The target is a minimum direct gap of 5.772 eV, within 0.300 eV, among 8 crystals with the wurtzite structure. Each candidate is calculated in turn with G0W0@PBE, using ABINIT 10.8.3. The geometries used here come from an earlier relaxation with PBEsol.

The mean atomic mass of each candidate is already known:

```json
[
  {"candidate": "CuCl", "mean atomic mass (u)": 49.50},
  {"candidate": "AlP", "mean atomic mass (u)": 28.98},
  {"candidate": "BeO", "mean atomic mass (u)": 12.51},
  {"candidate": "GaP", "mean atomic mass (u)": 50.35},
  {"candidate": "BN", "mean atomic mass (u)": 12.41},
  {"candidate": "BP", "mean atomic mass (u)": 20.89},
  {"candidate": "ZnSe", "mean atomic mass (u)": 72.18},
  {"candidate": "MgO", "mean atomic mass (u)": 20.15}
]
```

Earlier results for crystals with the wurtzite structure show that those with a higher mean atomic mass mostly have a smaller minimum direct gap. This guides the choice among the candidates.

A first calculation, for CuCl, yields 1.448 eV. The value is below the target. A candidate with a lower mean atomic mass, MgO at 20.15 u, gives 5.679 eV. Here the crystal that was looked for is found, and no further candidates are needed.